We want the minimum direct gap of Mo2TeSe2S (P3m1) to come to 0.65 eV, give or take 0.01 eV, and we look for the biaxial strain in the (0001) plane that does this. Each run is a rev-vdW-DF2 calculation in VASP 6.6.1. The available settings are 0, +0.5, +1 and +1.5 %, and no others can be used for a run.

The starting run at +1.5 % comes out at 0.60 eV. The first run used a setting at one end of the range, and its value came out too low. That leaves only settings on one side, so the next run uses +0.5 %, which gives 0.70 eV. A straight line through the last two runs reaches the target at about +1.00 %. The nearest setting available is +1 %, and it gives 0.65 eV. This is close enough to 0.65 eV, so the search is complete after three runs.